This section searches for the pressure that brings the lattice parameter a of ZrAg (P4/nmm) to 3.399 Å, within 0.005 Å. All runs use PBEsol in the unnamed plane-wave code. For this question, the available settings are 0, 3, 6, 9 and 12 GPa, and we cannot compute any values in between.

The first run, at 9 GPa, gives 3.375 Å. So far the result is too low. We know that pressure usually shortens the lattice parameters. This points to 3 GPa, which yields 3.422 Å. We fit a straight line to the last two runs and find the target at roughly 5.9 GPa. Running at 6 GPa, the nearest available setting, gives 3.398 Å. This lies within the tolerance of the target, so the search ends after three runs.

To keep track of the steps, the table below sets out every run in the order in which it happens.

```
pressure (GPa)  a (Å)
9               3.375
3               3.422
6               3.398
```